Selecting from crystals of two elements by volume per atom

The task is to find, among 12 crystals of two elements, a crystal whose volume per atom is 23.71 Å³ to within 0.40 Å³. Candidates are computed one by one with PBE in VASP 6.6.1.

The mean atomic mass is already known for every candidate and is listed below.

| candidate | structure | mean atomic mass (u) |
|---|---|---|
| Cd7S | I-43m | 102.37 |
| Si4C3 | P6_3/m | 21.20 |
| Zn2Cu | I4/mmm | 64.77 |
| CoH3 | P6_3/mcm | 15.49 |
| Al2Cl | P4/nmm | 29.80 |
| ScS | zinc blende | 38.51 |
| Ga2N | antifluorite | 51.15 |
| SiSn5 | P-62m | 103.61 |
| Sn2C3 | P-4m2 | 54.69 |
| WTe | P4/mmm | 155.72 |
| BeP3 | Cu3Au type | 25.48 |
| Si2O | Ima2 | 24.06 |

Among crystals of two elements, a higher mean atomic mass has mostly gone together with a larger volume per atom in earlier results, and we use this to choose. Our first choice is Si2O. Its volume per atom is 16.95 Å³. That is too low, so next we take a crystal with a higher mean atomic mass: Cd7S, whose mean atomic mass is 102.37 u. It gives 23.51 Å³. The result for Cd7S, 23.51 Å³, lies within the tolerance, so we stop here.